We sought, among 12 crystals of space group Fmm2, one with a Debye temperature of 648 K, within 10 K. The Debye temperature was calculated for one candidate at a time, using PET-OMat-S in UPET 0.3.1. For every candidate, the mean atomic mass is available beforehand, as listed below.

| candidate | mean atomic mass (u) |
|---|---|
| Fe3CoB2 | 41.3 |
| PtRh7 | 114.4 |
| HfTa3Si2 | 129.6 |
| ZrTa3Si2 | 115.0 |
| Cu3W4 | 132.3 |
| Al2Ga5InSb2P6 | 59.2 |
| TiTa3Si2 | 107.8 |
| SiGe4Sn3C8 | 48.2 |
| AlB3As2P2 | 33.9 |
| FeCo3B2 | 42.4 |
| Na3SbSe2S2 | 51.6 |
| Mg6SbAs2P | 44.8 |

Earlier results for crystals of space group Fmm2 show that those with a higher mean atomic mass mostly have a lower Debye temperature, and this trend guided the choice of candidates.

1. For PtRh7, the first candidate, the calculated Debye temperature is 337 K.
2. With the value below the target, we turned to Fe3CoB2, whose mean atomic mass is lower at 41.3 u, giving 642 K.

With this result within the tolerance, the crystal meets the target of 648 K, and no further candidates were examined.